A crystal with the wanted minimum direct gap among films with (100) faces

Among 13 films with (100) faces, I look for one with a minimum direct gap of 2.592 eV, within 0.100 eV, calculating one candidate at a time with HSE06 in the unnamed plane-wave code. Earlier calculations give the mean nearest-neighbour distance for each candidate, listed below.

| candidate | crystal structure | film | mean nearest-neighbour distance (Å) |
|---|---|---|---|
| Ca2SnO4(100) | Pbam | 8.6 Å | 2.118 |
| Mg2ZnCd2S5(100) | Imm2 | 8.0 Å | 2.395 |
| SrO2(100) | Cmcm | 12.9 Å | 1.806 |
| SrCu2SiS4(100) | I-42m | 12.3 Å | 2.285 |
| TeO2(100) | P2_12_12_1 | 4.3 Å | 1.877 |
| Ag3PSe4(100) | Pmn2_1 | 11.8 Å | 2.363 |
| Ca2PtO4(100) | Pbam | 11.4 Å | 2.083 |
| AlAgHg2S4(100) | I-42m | 11.5 Å | 2.330 |
| Ag3AsS4(100) | Pmn2_1 | 15.5 Å | 2.306 |
| Ba2MgAs2(100) | Cmc2_1 | 6.8 Å | 2.850 |
| Cd2SiSnP4(100) | I-4 | 5.8 Å | 2.361 |
| Mg2AlAgS4(100) | I-42m | 11.3 Å | 2.304 |
| MgAg2GeTe4(100) | I-42m | 6.3 Å | 2.645 |

I let earlier results for films with (100) faces guide the choice. In those, the minimum direct gap is mostly smaller where the mean nearest-neighbour distance is larger.

1. SrO2(100) goes first, at 3.989 eV.
2. That is too high, so I take a crystal with a larger mean nearest-neighbour distance next: Ca2SnO4(100), whose mean nearest-neighbour distance is 2.118 Å. It gives 3.028 eV.
3. Going by a straight line through the last two results, the target lies near a mean nearest-neighbour distance of 2.260 Å. The closest remaining candidate is SrCu2SiS4(100), at 2.285 Å, which gives 2.608 eV.

That is within the tolerance, so this is the crystal the search was for.